Calculations with PBEsol in the unnamed plane-wave code were used to determine at which biaxial strain in the (001) plane the volume per atom of Sr2ZrRuO6 (I4/m) comes to 13.02 Å³, within 0.04 Å³. Runs are available at 0, +1.2, +2.4 and +3.6 % and at no other settings, which means the setting in question can only be one of these.

The initial run is made at 0 % and gives 12.78 Å³.

It is known that stretching a crystal usually gives it more volume. With the current value too low, this pointed the search toward +1.2 %, and the run there gave 13.01 Å³. This satisfies the tolerance, and the search is complete.